# Matching a target volume per atom within crystals of four elements

Which of 12 crystals of four elements reaches a volume per atom of 18.9 Å³, within 0.6 Å³? rev-vdW-DF2 calculations in VASP 6.6.1 test one candidate at a time. Below, the mean atomic mass of each candidate, known in advance.

| candidate | mean atomic mass (u) |
|---|---|
| VMnBr2N2 (P-6m2) | 48.95 |
| ZnSnPbTe3 (P3m1) | 129.01 |
| Nb2Si6Ge3C5 (P3m1) | 39.52 |
| TiPbSeC (R3m) | 86.51 |
| ScSbTeSe2 (P2/m) | 90.45 |
| VSnPbC (P3m1) | 97.22 |
| CdGe2SnO4 (P4mm) | 55.05 |
| PtReTe2Se2 (Pm) | 132.41 |
| Ge2SnSb2Te6 (R3m) | 115.74 |
| AgBiP2Se6 (R-3) | 85.26 |
| GeSn2Se3S3 (P3m1) | 71.46 |
| Nb2Mo2SeS7 (P3m1) | 56.76 |

Earlier results for crystals of four elements show that a higher mean atomic mass mostly goes with a larger volume per atom, which guides the choice.

The search starts with Nb2Si6Ge3C5, which gives 14.2 Å³.

Since the result falls short of the target, the next candidate is chosen with a higher mean atomic mass. This is GeSn2Se3S3, with a mean atomic mass of 71.46 u, and its calculation yields 23.6 Å³.

A straight line through the two latest results reaches the target at a mean atomic mass of about 55.49 u. Next is CdGe2SnO4, the closest left at 55.05 u, giving 15.2 Å³.

Linear estimate: a mean atomic mass of about 62.28 u. Nearest remaining candidate Nb2Mo2SeS7 (56.76 u), result 18.9 Å³.

That matches the target of 18.9 Å³, so this is the crystal sought, found after four runs.